Calculations with PBEsol in GPAW were made to find at which biaxial strain in the (001) plane the minimum direct gap of RbBr (rock salt) would come to 4.26 eV, with a tolerance of 0.01 eV. Calculations could be performed at -1.6, -0.8, 0, +0.8 and +1.6 %, and at these settings alone.

At -1.6 %, the first calculation yielded 4.28 eV. The first run used the extreme setting at one end of the available range, and its value was already too high. Only settings on one side of it could therefore bring the value down, and the next run used -0.8 %, which gave 4.26 eV. This lay within the tolerance of the target, and the search ended there after two runs.